**Choosing the strain along [001] under uniaxial stress for a wanted volume per atom of Sn2AsI (Pmc2_1)**

The volume per atom of Sn2AsI (Pmc2_1) should come to 31.24 Å³, within 0.02 Å³. Runs with rev-vdW-DF2 in VASP 6.6.1 search for the strain along [001] under uniaxial stress that gives it. Calculations can be done at -2.4, -1.6, -0.8 and 0 % and at no other settings.

Starting at 0 % gives 31.69 Å³. Stretching a crystal usually gives it more volume. With the current value too high, the next setting is −1.6 %, which yields 31.39 Å³. A straight line through the two latest runs hits the target at about −2.40 %. At −2.4 %, the nearest available setting, the result is 31.25 Å³. This is within tolerance of the target, so the search ends.